**Crystals of space group C222: selection of a crystal with a given mean nearest-neighbour distance**

For 13 crystals of space group C222, the task is to find one whose mean nearest-neighbour distance equals 1.414 Å within 0.030 Å, by calculating the mean nearest-neighbour distance of single candidates in SevenNet 0.13.0 with SevenNet-l3i5. The mean atomic mass is known for all candidates, as shown in the table.

\begin{tabular}{lr}
\hline
candidate & mean atomic mass (u) \\
\hline
Zr2TiO6 & 36.26 \\
AlPd2Ge & 78.11 \\
AuSn2Bi2 & 170.47 \\
Ti3TaSi8 & 45.77 \\
Ge2SnO6 & 40.00 \\
ZnBe2Br6 & 62.54 \\
Ti3VSi8 & 34.94 \\
Ti3NbSi8 & 38.43 \\
Zr2HfTiO8 & 44.73 \\
TiC2O6 & 18.65 \\
Al4GaInP6 & 39.86 \\
Hf3NbO8 & 63.03 \\
Al4Ni2W3 & 86.31 \\
\hline
\end{tabular}

The choice of candidates is guided by earlier results for crystals of space group C222, in which a higher mean atomic mass mostly goes with a larger mean nearest-neighbour distance.

A first calculation for Hf3NbO8 gave a mean nearest-neighbour distance of 2.067 Å. As the last result is too high, TiC2O6, with a lower mean atomic mass (18.65 u), was calculated next and gave 1.426 Å. This crystal reproduces 1.414 Å within the tolerance and is therefore the one that was looked for.